**A search of sheets that contain sulfur for a given minimum direct gap**

Problem: find one of 12 sheets that contain sulfur with a minimum direct gap of 1.175 eV, allowing 0.050 eV. Calculations use rev-vdW-DF2 in Quantum ESPRESSO, one candidate at a time.

The table lists the mean nearest-neighbour distance of every candidate, taken from earlier calculations.

```
candidate                      form  mean nearest-neighbour distance (Å)
Ga2In2SeS3             single layer                               2.4092
AlGe2SbS5              single layer                               2.5997
ZrS2                       2 layers                               2.5671
Hf3TiS8                    2 layers                               2.4874
Ge2Sb2S5               single layer                               2.6887
SnBiSbS4               single layer                               2.7838
GaInSeS                    2 layers                               2.5145
Zr2Hf3S10                  2 layers                               2.5516
GaS                    single layer                               2.3478
TiS2                   single layer                               2.4406
SnSeS       turned 180°, Se over Se                               2.6474
Pt2Se3S                single layer                               2.4635
```

Earlier results for sheets that contain sulfur show that those with a larger mean nearest-neighbour distance mostly have a smaller minimum direct gap. This guides the choice of the next candidate.

We begin with Zr2Hf3S10 and obtain 1.103 eV. The result falls short of the target. We therefore choose GaInSeS, whose mean nearest-neighbour distance is smaller (2.5145 Å), and obtain 1.163 eV. Since this agrees with the target 1.175 eV, the crystal sought has been found.